## Finding a crystal with the wanted minimum direct gap among crystals that contain tin

Which of 10 crystals that contain tin has a minimum direct gap of 5.4 eV, within 0.1 eV? We calculate the minimum direct gap one candidate at a time with PBEsol0 in PySCF. The geometries come from an earlier relaxation with PBEsol.

For every candidate, the mean atomic mass is known in advance. Here they are:

| candidate | mean atomic mass (u) |
|---|---|
| CsSnI3 (cubic perovskite) | 126 |
| SnC (P6_3mc) | 65 |
| Si3Ge2Sn (P3m1) | 58 |
| SiSnC2 (P3m1) | 43 |
| TiPtSn (half-Heusler) | 121 |
| SnSiO4 (F-43m) | 35 |
| Si3Sn (R3m) | 51 |
| SnO2 (I4_1/amd) | 50 |
| BaSn2PbS4 (C2/m) | 89 |
| Sn2PbTe2Se (P3m1) | 130 |

In earlier results for crystals that contain tin, the ones whose mean atomic mass is higher mostly have a minimum direct gap that is smaller, so the mean atomic mass is a useful guide here.

The search begins with TiPtSn. Its minimum direct gap is 3.0 eV. Too low a value calls for a lower mean atomic mass. The candidate SnC, with 65 u, is calculated next and gives 3.5 eV. That is too low, so a crystal with a lower mean atomic mass is next: SnSiO4, whose mean atomic mass is 35 u. It gives 5.4 eV. This crystal meets the requirement, which finishes the search after three runs.